Locating a crystal with a given band gap among crystals that contain yttrium

The task is to find, among 11 crystals that contain yttrium, one with a band gap of 2.715 eV within 0.100 eV. Candidates are calculated one after another using PBEsol in Quantum ESPRESSO 7.5.

Earlier calculations give the mean nearest-neighbour distance of each candidate, as listed in the table below.

```
candidate        mean nearest-neighbour distance (Å)
Y2TaNbO8 (P1)                                  2.023
YSc2AlN4 (Pmm2)                                2.196
Y6NiI10 (P-1)                                  2.890
YScSi2O7 (C2)                                  1.729
Y2In (P6_3/mmc)                                3.158
Y2CF (R-3m)                                    2.463
YNbSeN2 (P-6m2)                                2.211
YAl3N4 (P-43m)                                 1.968
YScB4 (Pmmm)                                   2.072
YAl5N6 (P2/m)                                  2.038
YAl2GaO6 (R32)                                 1.899
```

For crystals that contain yttrium, previous calculations suggest that as the mean nearest-neighbour distance rises, the band gap tends to fall. We choose the next candidate on that basis.

We start with YScB4. Its band gap is calculated to be 0.000 eV. Too low. A smaller mean nearest-neighbour distance should help, so YAl2GaO6 is next, with a mean nearest-neighbour distance of 1.899 Å. It gives 2.690 eV. That matches the target of 2.715 eV within the tolerance, and the search is complete after two runs.